Selection among crystals that contain phosphorus by bulk modulus

The aim is to find, among 14 crystals that contain phosphorus, a crystal whose bulk modulus equals 77 GPa to within 4 GPa. Candidates are evaluated successively by HSE06 calculations with VASP.

The volume per atom of each candidate, known from earlier calculations, is listed below.

| candidate | volume per atom (Å³) |
|---|---|
| NbRuP (half-Heusler) | 16.11 |
| CdSiP2 (I-42d) | 21.21 |
| Mg2SiPbP4 (I-4) | 23.35 |
| MgSiP2 (I-42d) | 20.72 |
| B2AsP (P-4m2) | 12.51 |
| CaMg2AsP (P3m1) | 22.39 |
| CdGeP2 (I-42d) | 22.46 |
| CsZnP (P-6m2) | 28.65 |
| InCdPS (R3m) | 25.62 |
| SrMg2AsP (P3m1) | 24.02 |
| GaP (wurtzite) | 20.32 |
| Mg2Ge2SbAs2P (C2) | 25.38 |
| MgGeAsP (I2_12_12_1) | 23.22 |
| ScCdPS (R3m) | 25.72 |

Among crystals that contain phosphorus, previous calculations indicate that a larger volume per atom generally accompanies a lower bulk modulus, and the selection is made accordingly. For the first candidate, Mg2SiPbP4, the calculation yields 67 GPa. The value lies below the target. The next candidate, CdGeP2, has a smaller volume per atom of 22.46 Å³ and gives 75 GPa. This identifies the crystal sought, and no further candidates need to be examined.